The goal is a mean nearest-neighbour distance of 2.466 Å, within 0.010 Å. We test 12 crystals of space group P-3m1 that contain sulfur one by one, using PBE+D3(BJ) in GPAW.

The mean atomic mass is known for every candidate. It is listed below.

```json
[
  {"candidate": "Ga2NiS4", "mean atomic mass (u)": 47},
  {"candidate": "TiTeS", "mean atomic mass (u)": 69},
  {"candidate": "In2SeS", "mean atomic mass (u)": 85},
  {"candidate": "Sc2Zn2S5", "mean atomic mass (u)": 42},
  {"candidate": "TiS2", "mean atomic mass (u)": 37},
  {"candidate": "Ta4WS8", "mean atomic mass (u)": 90},
  {"candidate": "HfPtSe2S2", "mean atomic mass (u)": 99},
  {"candidate": "Al4SeS3", "mean atomic mass (u)": 35},
  {"candidate": "Ti2Se3S", "mean atomic mass (u)": 61},
  {"candidate": "LiTa2S4", "mean atomic mass (u)": 71},
  {"candidate": "Hf2Se3S", "mean atomic mass (u)": 104},
  {"candidate": "Zr2Se3S", "mean atomic mass (u)": 75}
]
```

In earlier results for crystals of space group P-3m1 that contain sulfur, a larger mean nearest-neighbour distance mostly comes with a higher mean atomic mass. Candidates are chosen with this in mind.

1. The search begins with Zr2Se3S, which gives 2.654 Å.
2. Too high, so a crystal with a lower mean atomic mass is tried: Al4SeS3, at 35 u, which gives 2.348 Å.
3. The last two results suggest, by a linear estimate, a mean atomic mass of about 50 u. Ga2NiS4 is closest among those left, at 47 u. It yields 2.286 Å.
4. Ga2NiS4 breaks the rule of thumb. Its result lies further from the target. Other factors besides mean atomic mass matter. The search continues. Since the value is too low, we try LiTa2S4. Its mean atomic mass of 71 u is higher. The result is 2.470 Å.

It meets the target within the tolerance. The search ends after four runs.